We look for a crystal with a bulk modulus of 110 GPa, within 6 GPa. There are 12 crystals that contain scandium to choose from. Each candidate is calculated on its own, with PET-MAD-S 1.6 in UPET 0.3.1.

We already know the mean nearest-neighbour distance of every candidate from earlier calculations:

```
candidate              mean nearest-neighbour distance (Å)
Sc4AlGa2BN8 (P1)                                     1.870
Sc2AlN3 (Immm)                                       2.114
Sc3GaP4 (Cm)                                         2.471
ScIn5N6 (P3m1)                                       2.145
NaSc2AgTe3Se (P4/mmm)                                2.919
ScCu2 (I4/mmm)                                       2.647
LiScSeS (P3m1)                                       2.524
Sc2Al2InN5 (R-3m)                                    2.147
ScGaP2 (R-3m)                                        2.591
ScAuC (P6_3mc)                                       2.353
ScGaSb2 (R-3m)                                       2.900
ScTaInC (P3m1)                                       2.423
```

For crystals that contain scandium, earlier results show that a larger mean nearest-neighbour distance mostly goes with a lower bulk modulus. We use this to pick the next candidate.

1. We start with Sc2Al2InN5. Its bulk modulus comes out as 221 GPa.
2. This is too high. So we pick a crystal with a larger mean nearest-neighbour distance: ScGaSb2, with 2.900 Å. It gives 63 GPa.
3. The linear estimate for the mean nearest-neighbour distance is about 2.676 Å. No crystal left matches it exactly. ScCu2 comes closest with 2.647 Å and gives 100 GPa.
4. We draw a straight line through the last two results. It points to a mean nearest-neighbour distance of about 2.579 Å. The closest remaining crystal is ScGaP2 (2.591 Å). Its result is 101 GPa.
5. The value is below the target. So the next crystal should have a smaller mean nearest-neighbour distance. LiScSeS has 2.524 Å, and it gives 55 GPa.
6. The result for LiScSeS moved away from the target. This goes against the rule of thumb. So the mean nearest-neighbour distance is not all that counts. We continue the search. With the result below the target, the next choice is ScAuC, which has a smaller mean nearest-neighbour distance of 2.353 Å. Its result is 107 GPa.

The search ends here, after six runs. This is the crystal we looked for.